The question was which of 9 films that contain zinc had an ionisation energy of 5.571 eV, within 0.050 eV. It was answered by PBEsol calculations in Quantum ESPRESSO 7.5, one candidate after another.

Before the search, the band gap of each candidate was already known from earlier calculations:

\begin{tabular}{lrrr}
\hline
candidate & crystal structure & film & band gap (eV) \\
\hline
ZnHgO2(11-20) & P3m1 & 5.0 Å & 1.54 \\
ZnSiN2(11-20) & P3m1 & 9.1 Å & 1.11 \\
ScZn2Te3H(11-20) & P-6m2 & 9.7 Å & 0.49 \\
ZnO(110) & zinc blende & 9.7 Å & 1.14 \\
Mg2ZnO3(001) & C2/m & 17.0 Å & 2.03 \\
Mg2ZnCdO4(11-20) & R-3m & 7.7 Å & 0.51 \\
Ti3Zn2O8(0001) & R-3m & 4.7 Å & 2.60 \\
ZnCdHgSe3(11-20) & P3m1 & 8.4 Å & 1.12 \\
ZnCdSe2(11-20) & R3m & 6.2 Å & 1.64 \\
\hline
\end{tabular}

For films that contain zinc, earlier results indicated that the ionisation energy is mostly higher where the band gap is larger. This was used to pick candidates. The search started from ZnO(110), which gave 6.040 eV. To bring the value down, a smaller band gap was needed. Mg2ZnCdO4(11-20), with a band gap of 0.51 eV, came next and gave 4.681 eV. From the last two results, a straight line pointed to a band gap of about 0.92 eV. The remaining crystal closest to this was ZnSiN2(11-20), with 1.11 eV. Its result was 5.185 eV. This was too low, so a crystal with a larger band gap came next: ZnCdHgSe3(11-20), with a band gap of 1.12 eV. It gave 5.576 eV. This was the crystal that had been looked for, and the search ended after four runs.